Let's find which of 12 crystals that contain zinc reaches a density of 2.98 g/cm³, within 0.20 g/cm³. The density of each candidate comes from PET-OMat-S in UPET 0.3.1, one at a time.

The mean atomic mass of every candidate is known in advance, so here it is.

```
candidate    structure  mean atomic mass (u)
ZnCdSn2O6           Cm                    51
Mg2ZnO3         I4/mmm                    27
MgZnS2              Cm                    38
Zn2HgTe3            P1                   119
Li2TiZnO4        P-6m2                    24
Ta2ZnPb           Pmmm                   159
Zn2Ge2Te3Se     P4/mmm                    92
Mg3Zn2CdS6        P3m1                    42
ZnCdTe2         Pmc2_1                   108
Zn3Cd2S5           R3m                    58
Zn4CdS5            R3m                    53
Mn3Zn2Al        P4/mmm                    54
```

So for crystals that contain zinc, the earlier results suggest a rule: when the mean atomic mass is higher, the density is mostly higher too. We use that to pick candidates.

First we calculate Zn4CdS5. The result is 4.16 g/cm³.

Since that's too high, we look for a lower mean atomic mass. For MgZnS2 the mean atomic mass is 38 u, and the result is 2.95 g/cm³.

That is within the tolerance, so this crystal is the one we were looking for, found after two runs.